Determination of the pressure at which BaAl4 (I4/mmm) attains a specified density

The pressure at which the density of BaAl4 (I4/mmm) reaches 3.673 g/cm³, within 0.010 g/cm³, is sought. It is determined by calculations with PET-OMat-S in UPET. Runs are limited to the following settings: 0, 1, 2 and 4 GPa.

The search is begun at 0 GPa, where 3.429 g/cm³ is found. A value that is too low has been obtained up to this point. Given that pressure raises the density, the next run is made at 2 GPa. The result is 3.558 g/cm³.

A straight line through the last two runs reaches the target at about 3.8 GPa. The nearest available setting, 4 GPa, gives 3.676 g/cm³. With this result inside the tolerance, the search is complete after three runs.